This section determines the shear strain between [11-20] and [1-100] that brings the mean nearest-neighbour distance of Sn4Te4SeS3 (P3m1) to 2.754 Å, to within 0.001 Å, using PBE+D3(BJ) as implemented in VASP 6.6.1. Calculations are available only at the settings 0, +1.8, +3.6 and +5.4 %.

The first run, at 0 %, gives 2.770 Å. First run: extreme setting, value too high. Only the settings on one side remain, so +3.6 % comes next. Result: 2.754 Å. Since this value is within the tolerance of the target value, no further runs are needed.